Calculations with PBEsol in VASP are used to answer one question: at which biaxial strain in the (0001) plane does Sc4Al3N7 (R-3m) reach a mean nearest-neighbour distance of 2.1037 Å, within 0.0040 Å? The available settings are limited to -4.5, -3, -1.5 and 0 %. Other settings cannot be computed.

At 0 %, the starting point, the value comes out as 2.1302 Å. Here the result is too high. Since stretching a crystal usually moves its atoms apart, we can tell where to look rather than guess. The next run uses -3 %, and it yields 2.0932 Å. Following the straight line through the last two runs leads to about -2.1 %. So the next run is at -1.5 %, which yields 2.1116 Å. We have now tried -3 % and -1.5 %, which sit next to each other among the settings. Their results lie on either side of 2.1037 Å, but neither is close enough. The best we can report is -1.5 %, with 2.1116 Å. A straight line between the two points meets the target at roughly -2.1 %.